## A search among crystals that contain boron for a chosen refractive index

Which of 14 crystals that contain boron has a refractive index of 2.401, within 0.040? To find out, I calculated the refractive index of the candidates one at a time with PBEsol in the unnamed plane-wave code. The table below lists the band gap of each candidate, as known from earlier calculations.

```
candidate	band gap (eV)
ScAl2B2N5 (R3m)	2.3
ScBN2 (Pmc2_1)	1.2
B3As2N (Cmc2_1)	1.6
GaAg2BSe2S2 (C2)	1.1
AgBSe2 (I-42d)	1.6
TaBO4 (I4_1/amd)	3.6
CuBS2 (I-42d)	1.6
Al2BN3 (P6_3mc)	4.2
CuBSe2 (I-42d)	1.4
CuBC4N4 (P-43m)	3.3
Ba3BPO3 (P6_3/mmc)	1.3
B4As3P (Cm)	0.9
Ga5BP6 (Cm)	1.1
GaAg2BSeS3 (P1)	1.4
```

Among crystals that contain boron, a larger band gap has mostly gone together with a lower refractive index in earlier results, and this guided the search.

For Ga5BP6, the first candidate, the result was 3.306.

That is too high, so I took a crystal with a larger band gap next: TaBO4, with a band gap of 3.6 eV. It gave 2.271.

On a straight line through the two latest results, the target corresponds to a band gap of about 3.3 eV. Among the remaining crystals, CuBC4N4 is closest at 3.3 eV. It gave 1.807.

With CuBC4N4 the result moved the wrong way, contrary to expectation from the band gap. Other factors evidently play a part, and I carried on with the search. As the value was too low, I moved to AgBSe2, whose band gap of 1.6 eV is smaller. It gave 3.067.

Joining the last two results by a straight line suggests a band gap of about 2.5 eV. I took ScAl2B2N5 (2.3 eV), the nearest of those left, and obtained 2.396.

This is the crystal I was looking for, so the search ends here.